To find the biaxial strain in the (001) plane at which the Fermi velocity of AgSbS2 (Pmmm) comes to 5.29 ×10⁵ m/s (within 0.02 ×10⁵ m/s), I ran PBE calculations in CP2K. For the structures themselves, a prior relaxation with PBEsol was used. Settings other than 0, +0.8, +1.6 and +2.4 % could not be run, so only those values are covered.

Starting at +1.6 %, the result is 5.17 ×10⁵ m/s. That is too low, and one run doesn't show which way to go, so the second run is at +2.4 %. It gives 5.06 ×10⁵ m/s. Linearly, the last two runs point to about +0.73 %. I used +0.8 %, the nearest setting, and got 5.29 ×10⁵ m/s. That matches 5.29 ×10⁵ m/s within tolerance, so the search is done.